We seek the biaxial strain in its plane at which the ionisation energy of Hf6TeSeS10 (single layer) reaches 6.276 eV within 0.010 eV, using calculations with HSE06 in VASP. The calculations use structures previously relaxed with PBE. Runs exist for 0, +1, +2 and +3 % and for no other setting.

The calculation at 0 % comes first and gives 6.181 eV.

The first run used an extreme setting and gave a value below the target, so only settings on one side remain. The next is +1 %, which gives 6.277 eV.

The target of 6.276 eV is thus met within tolerance, after two runs.